For Cu2HgSiSe4 (I-4), the pressure giving a mean nearest-neighbour distance of 2.3958 Å within 0.0020 Å is sought through PBE+D3 calculations in SIESTA 5.4.2. Within this study, simulations are restricted to 0, 1, 2 and 4 GPa.

We start at 0 GPa and obtain 2.4066 Å.

Physical reasoning sets the next step: pressure usually brings the atoms closer together. As the value is too high, the search continues at 1 GPa and obtains 2.3960 Å.

This value is within the tolerance, and the search stops here after two runs.